The exercise asked at which strain along [110] under uniaxial stress the mean nearest-neighbour distance of TiAl (P4/mmm) reached 2.794 Å, within 0.001 Å. Calculations with PBEsol in the unnamed plane-wave code were used to answer it. Calculations were limited to the settings -1, 0, +1 and +2 %.

The search started with a run at +1 %, which gave 2.803 Å. Given a value that was too high, and given that stretching a crystal usually moves its atoms apart, the search moved to 0 %. The calculation returned 2.794 Å. The value was within the tolerance of the target, which ended the search.